## Search for the biaxial strain in the (001) plane at which WMo3O12 (Pm) reaches a given effective hole mass

Task: find the biaxial strain in the (001) plane at which the effective hole mass of WMo3O12 (Pm) reaches 1.812 mₑ, within 0.002 mₑ. Each run calculates the effective hole mass with rVV10 in VASP. Only the settings 0, +0.5, +1 and +1.5 % are available for runs.

Starting at 0 %, the result is 1.748 mₑ. The first run used an end of the available range and gave a value below the target. Only settings on one side remain, so +1 % is run next. It gives 1.812 mₑ. With this result inside the tolerance, the search for 1.812 mₑ is complete.